Matching a wanted density across crystals of space group P-6m2 that contain fluorine

Which of 10 crystals of space group P-6m2 that contain fluorine has a density of 2.5 g/cm³, within 0.2 g/cm³? We calculate the density for one candidate at a time, with PET-MAD-S 1.6 in UPET.

The table gives the known mean atomic mass of each candidate.

| candidate | mean atomic mass (u) |
|---|---|
| Rb4PF | 65 |
| Sc2Cl3F3 | 32 |
| KCaCO3F | 23 |
| Mg2MoC2F | 31 |
| Hg2AsF | 124 |
| La2BrNF2 | 68 |
| Mg2MoN2F | 32 |
| HfGaP2F | 66 |
| HfInN2F | 68 |
| SnSbF | 86 |

Earlier results for crystals of space group P-6m2 that contain fluorine show that those with a higher mean atomic mass mostly have a higher density. We use this to guide the choice.

First we calculate Mg2MoN2F. We get 4.7 g/cm³.

Above the target. Next comes KCaCO3F, with a lower mean atomic mass of 23 u. It gives 2.6 g/cm³.

This crystal fits the target of 2.5 g/cm³. We end the search here.